Calculations with PBE in CP2K 2026.2, done one candidate at a time, were used to find which of 9 crystals that contain gallium has a formation energy of -0.31 eV/atom, within 0.02 eV/atom. Candidates with their known mean atomic mass:

```
candidate           mean atomic mass (u)
Ga4SbAs3 (P-43m)                   78.18
Mn3GaN (Pm-3m)                     49.71
GaAuS2 (C2/m)                      82.70
GaIn2Sb2P (Imm2)                   95.64
GaIr (CsCl type)                  130.97
TaGaC2 (P3m1)                      68.67
AlGaPN (Pmm2)                      35.42
Ga3Ni3P4Cl4 (Imm2)                 46.50
GaPb (I-4m2)                      138.46
```

Earlier results for crystals that contain gallium show that those with a higher mean atomic mass mostly have a higher formation energy. That guides the choice here.

TaGaC2 first: 0.28 eV/atom. Too high, so next a crystal with a lower mean atomic mass: AlGaPN (35.42 u), which gives -0.49 eV/atom. A straight line through the last two results puts the target at a mean atomic mass of about 43.19 u. The closest remaining candidate is Ga3Ni3P4Cl4 (46.50 u), which gives -0.41 eV/atom. From a straight-line estimate the target should lie at a mean atomic mass of about 60.35 u. Next is Mn3GaN (49.71 u), giving -0.31 eV/atom. This crystal meets the target within the tolerance. Total: four runs.